This search asks at which share of S replaced by Te the volume per atom of PbS (rock salt) reaches 34.639 Å³, within 0.400 Å³. r2SCAN calculations in VASP answer it. Runs exist only at the following settings: 0, 25, 50, 75 and 100 %.

We start at 0 % and obtain 26.490 Å³.

A value that is too low at the outermost setting leaves only one direction open. The search therefore tries 50 % next and obtains 30.922 Å³.

A linear estimate from the last two runs puts the target near 92 %. We run at 100 %, the closest setting available, and obtain 34.704 Å³.

This value falls within the tolerance of the target, so the search ends here after three runs.